# Screening sheets that contain bromine for a target electron affinity

We searched among 11 sheets that contain bromine for one with an electron affinity of 4.85 eV, within 0.08 eV, calculating the electron affinity with PBEsol+D3(BJ) in GPAW for one candidate at a time. The crystal structures used in these calculations had been relaxed beforehand with PBE+D3(BJ). Earlier calculations provide the band gap for each candidate, and these values are collected in the following table.

```
candidate            form  band gap (eV)
AlBr3            2 layers          3.817
Mg2BrCl3     single layer          5.782
LiBiBr4          2 layers          2.391
LiBiBr2Cl2       5 layers          2.502
MgZnBr4      single layer          3.447
Bi2BrClO2        2 layers          2.213
GaCuBr4          3 layers          0.170
CaHBr            3 layers          3.952
Cd3HgBr3Cl5  single layer          2.714
SbBr3        single layer          2.419
MgGeBr6      single layer          1.490
```

Earlier results for sheets that contain bromine show that those with a larger band gap mostly have a smaller electron affinity, and this trend guided the choice among the candidates.

We began with MgGeBr6, for which the calculation yields 5.44 eV. The value exceeds the target, and we therefore selected LiBiBr4, whose band gap of 2.391 eV is larger. Its calculation gives 4.56 eV. Going by a linear estimate through the last two results, the target lies at a band gap near 2.094 eV. Among the remaining crystals, Bi2BrClO2 is closest with 2.213 eV, and it gives 4.87 eV. With agreement within the tolerance, this crystal is the one sought, found after three runs.